We search 13 crystals of space group P2_1/m for a density of 4.54 g/cm³, allowing a deviation of 0.30 g/cm³. The calculations, one candidate at a time, use CHGNet 0.3.0 in the chgnet package. For each candidate we already know the mean atomic mass, as listed below.

\begin{tabular}{lr}
\hline
candidate & mean atomic mass (u) \\
\hline
TiNi & 53.3 \\
Pd4SiGe3 & 84.0 \\
Si3Ge & 39.2 \\
Zr2CoP & 68.1 \\
PtIrSiGe & 122.0 \\
Si3Sn & 50.7 \\
ZrHfSi2 & 81.5 \\
TaNbO5 & 50.6 \\
Ni2SiGe & 54.5 \\
SiGe3 & 61.5 \\
Ti2BC & 29.6 \\
PdPtSiGe & 100.6 \\
HfTiSi2 & 70.6 \\
\hline
\end{tabular}

Among crystals of space group P2_1/m, earlier results show that the density is mostly higher when the mean atomic mass is higher, which gives us a sensible order in which to test the candidates.

We start with Pd4SiGe3, whose density comes out as 8.60 g/cm³. Because the value is above the target, we look for a lower mean atomic mass and take TaNbO5 (50.6 u). Its result is 5.88 g/cm³. From the last two results, a linear estimate gives a mean atomic mass of roughly 34.1 u. Among the candidates left, Ti2BC is nearest with 29.6 u. The result is 4.65 g/cm³. The search among the crystals is complete, since this one meets the target of 4.54 g/cm³.